The question here is at which biaxial strain in the (0001) plane the density of In2SeS (P-3m1) reaches 5.09 g/cm³, within 0.01 g/cm³. I answer it with calculations using PBE+D3(BJ) in GPAW 26.7.0. Runs are possible only at the following settings: -0.5, 0, +0.5 and +1 %.

First run: at −0.5 %, the value is 5.15 g/cm³. So far the result is too high. It is known that stretching a crystal usually lowers its density. That points to 0 % as the next setting, and it gives 5.12 g/cm³. A linear estimate from the last two points puts the target near +0.50 %. I run at +0.5 %, the closest setting, and get 5.09 g/cm³. That is close enough to the target of 5.09 g/cm³, and the search stops after three runs.

The runs described so far are listed below in the order in which they were done.

| strain (%) | density (g/cm³) |
|---|---|
| −0.5 | 5.15 |
| 0 | 5.12 |
| 0.5 | 5.09 |